### Choosing the isotropic strain that gives Li (diamond) a wanted shortest interatomic distance

The task is to find the isotropic strain that gives Li (diamond) a shortest interatomic distance of 2.527 Å. The result may differ from the target by 0.005 Å. Each run uses PBEsol in the unnamed code. The only settings that can be computed are -1.01, 0, +2.44 and +2.72 %.

A first calculation at 0 % yields 2.553 Å.

The current value is too high. From physics, stretching the lattice lengthens the bonds. The search therefore moves to -1.01 %. This run gives 2.527 Å. This value is close enough to 2.527 Å. The search ends after two runs.